At what strain along [100] under uniaxial stress is the uniaxial stress of ZrI4 (P2/c) −0.363 GPa, to within 0.040 GPa? We find out with PBE+D3(BJ) calculations in VASP. Runs are possible only at -2.4, -1.2, +1.2 and +2.4 %.

A run at +1.2 % opens the search with 0.168 GPa. Because more stretching needs more tensile stress, a value that is too high calls for a step toward −2.4 %. That run yields −0.390 GPa. The value falls within the tolerance. No further run is needed. To reach −0.363 GPa exactly, interpolation suggests a setting of about −2.23 %.